Aim of this series: the biaxial strain in the (001) plane giving Ge4TeSe2S (Pm) a band gap of 0.96 eV within 0.01 eV, found from runs with r2SCAN+rVV10 in VASP 6.6.1. Geometry: relaxed with rVV10 prior to the calculations recorded here. We could run the calculations at 0, +0.75, +1.5 and +2.25 %, and at no other settings.

The first run, at 0 %, gave 0.83 eV.

The first run had used a setting at one end of the range, and its result was too low. Only settings on one side were left, so +0.75 % came next. It gave 0.93 eV.

Still short of the target after a step in the right direction, so the setting was moved on to +2.25 %. Result: 0.99 eV.

Fitting a straight line to the last two runs gave about +1.50 %. The closest setting on hand, +1.5 %, was run next and gave 0.96 eV.

This result was close enough to the target of 0.96 eV, within the tolerance, and the search was finished.